The question was at which strain along [100] under uniaxial stress the uniaxial stress of Si2GeC5 (Cm) would be -10.24 GPa, with a tolerance of 1.00 GPa. It was answered by runs with GFN1-xTB in tblite. Only the settings -2, -1, +1 and +2 % were open to calculation.

The search began at -1 %, where the calculation gave -4.88 GPa. The value so far was too high. Since more stretching needs more tensile stress, the next run used -2 %, which gave -9.88 GPa. The result lay within the tolerance around the target of -10.24 GPa, so no further run was made.